Which of 12 crystals that contain sulfur has an effective electron mass of 0.331 mₑ, within 0.030 mₑ? I calculate the effective electron mass candidate by candidate with LDA in GPAW. The geometries had been relaxed with rev-vdW-DF2 before I ran these calculations. From earlier calculations I already have the minimum direct gap for every candidate:

```
candidate,structure,minimum direct gap (eV)
GaAsP2S6,P2_1,0.86
CdSnP2S6,R-3,1.36
Sc2Ge2S5,P-3m1,0.89
ZrSn2SeS5,P3m1,1.00
SiSnS2F2,Pmn2_1,1.67
Ge8Te2Se5S,Pm,0.59
PtSnS4,P-3m1,1.23
ZnGeSeS,P-6m2,0.45
P2S3,Pnma,0.77
Ge2SbS2I3,Cmcm,0.60
Ge3PbSe2S2,Imm2,0.31
Zr2SeS3,P3m1,0.92
```

I guide the choice by a trend seen in earlier results for crystals that contain sulfur: those with a larger minimum direct gap mostly have a larger effective electron mass.

The first candidate is Ge2SbS2I3, which gives 0.209 mₑ.

The last value is too low. I continue with P2S3, whose minimum direct gap of 0.77 eV is larger, and get 0.328 mₑ.

This is the crystal sought. The search is complete.